## WS2 (R3m): adjusting the pressure to obtain a set band gap

For WS2 (R3m), the pressure was varied to bring the band gap to 0.655 eV, within 0.010 eV. Each run was a PBE+D3(BJ) calculation in VASP 6.6.1. For this question, the available settings were 0, 1.5, 3 and 4.5 GPa, and each run used one of these values.

The first run, at 0 GPa, gave 0.915 eV.

The value from the first run was too high, and that run had been made at one end of the range of settings. This left only settings on one side, and of these 1.5 GPa was run next, giving 0.813 eV.

From a straight line through the two most recent runs, the target lay at about 3.8 GPa. The next run was made at 4.5 GPa, the nearest available setting, and gave 0.662 eV.

This met the target of 0.655 eV within the tolerance, so the search was complete.

Every calculation mentioned so far is shown in the table below, listed in the order in which it was run.

```
pressure (GPa)  band gap (eV)
0                       0.915
1.5                     0.813
4.5                     0.662
```